We seek the thickness of a film with (10-10) faces at which InP (wurtzite) attains a minimum direct gap of 1.74 eV, within 0.03 eV, using HSE06@PBE calculations in GPAW 26.7.0. The geometries used here are those obtained from an earlier relaxation with LDA. Calculations are, however, available only at 3.6, 7.1, 10.7 and 14.2 Å, so the answer must be drawn from these settings alone.

Starting at 3.6 Å, one obtains 2.53 eV.

At the extreme setting tried first, the value came out too high. This leaves only the settings on one side of it, and of these 7.1 Å is the next to be tried, yielding 1.93 eV.

The change was in the right sense but too small, and 10.7 Å, beyond the last setting, is tried next. This yields 1.81 eV.

The last step went in the right direction but not far enough, so the next run is at 14.2 Å, further on. It gives 1.73 eV.

This agrees with the target of 1.74 eV to within the tolerance, and the search ends after four runs.